The aim here is to find the number of layers at which the effective hole mass of MoS2 (R3m) reaches 0.58 mₑ, to within 0.02 mₑ. This was done with calculations using non-SCC DFTB+LJ in DFTB+ 25.1. The crystal structures had already been relaxed with PBE+D3(BJ) before these calculations were done. Because the available runs cover just 1, 2, 3 and 5 layers, the question can only be answered to the resolution of these settings.

A first run was made at 2 layers, and the result is 0.67 mₑ. This is too high. One result is not enough to tell which way to move, so a second run was done at 3 layers, and it gives 0.61 mₑ. The value moved towards the target without reaching it, so 5 layers was tried next and gives 0.57 mₑ. As this falls within the tolerance, no further runs were needed.